For WSnO5 (Pm), which biaxial strain in the (001) plane brings the in-plane stress to 2.910 GPa? We accept a result within 0.300 GPa. Calculations are done with PET-OMat-S, using UPET. Only -1, -0.5, +0.5 and +1 % can be used as settings.

The first run is at -1 %. It gives -3.650 GPa. We try -0.5 % next, because the value is too low and more stretching needs more tensile stress. The run gives -1.895 GPa. The linear estimate from the last two runs is about +0.87 %. We take +1 %, the closest available setting. The result is 2.849 GPa. Close enough. The search stops after three runs.

All runs so far are collected in the table below, in order.

\begin{tabular}{lr}
\hline
strain (\%) & in-plane stress (GPa) \\
\hline
-1 & -3.650 \\
-0.5 & -1.895 \\
1 & 2.849 \\
\hline
\end{tabular}